The aim here is a mean nearest-neighbour distance of 2.467 Å for TiAl2Co2 (I4mm), accurate to 0.001 Å, and the setting to vary is the strain along [100] under uniaxial stress. All runs use PET-OMAD-S in UPET. The calculations are limited to a fixed set of settings, namely -2, -1, 0, +1 and +2 %, and no values in between are available.

The first run, at 0 %, gives 2.465 Å. The value so far is too low. Since stretching a crystal usually moves its atoms apart, the next setting should lie on the side this indicates, and so we take +2 %, which gives 2.470 Å. If we draw a straight line through the last two points, it meets the target near +0.8 %. We take +1 %, the closest setting we have, and obtain 2.467 Å. That meets the tolerance, and we can stop after three runs.

For reference, all of these runs are collected here in the order they were carried out.

| strain (%) | mean nearest-neighbour distance (Å) |
|---|---|
| 0 | 2.465 |
| 2 | 2.470 |
| 1 | 2.467 |